Selection of a crystal with a target Young's modulus from crystals that contain lanthanum

Among 10 crystals that contain lanthanum, a crystal is sought whose Young's modulus equals 48.0 GPa to within 7.0 GPa. Candidates are calculated one after the other with r2SCAN in the unnamed plane-wave code.

The table below gives, for each candidate, the formation energy from earlier calculations.

```
candidate	formation energy (eV/atom)
LaTaSi2O8 (I-4m2)	-3.08
La4Y2O9 (R3)	-3.71
LaSb (rock salt)	-1.54
Ca3La3CdPb (R-3m)	-0.27
La4Zr3HfO14 (R-3m)	-3.82
La3TeS2 (I4/mmm)	-2.16
La2Si3N4O3 (P-42_1m)	-2.32
LaGa3 (Cu3Au type)	-0.47
LaZnSbO (P4/nmm)	-1.94
LaNbSi2O8 (I-4m2)	-3.02
```

Within crystals that contain lanthanum, earlier results show a lower Young's modulus mostly accompanying a higher formation energy, which guides the selection. The first crystal calculated is La3TeS2, with the result 89.9 GPa. As the value exceeds the target, the next candidate is chosen with a higher formation energy. This is LaSb (−1.54 eV/atom), which yields 82.1 GPa. With the value too high, LaGa3 is chosen next for its higher formation energy of −0.47 eV/atom. Its result is 87.7 GPa. Contrary to expectation from the rule of thumb, the result for LaGa3 moved away from the target. The formation energy is thus only a partial guide, and the search goes on. Since the value is too high, a candidate with a higher formation energy follows, namely Ca3La3CdPb with −0.27 eV/atom. The calculation gives 47.1 GPa. This crystal is the one looked for, and no further candidates need to be examined.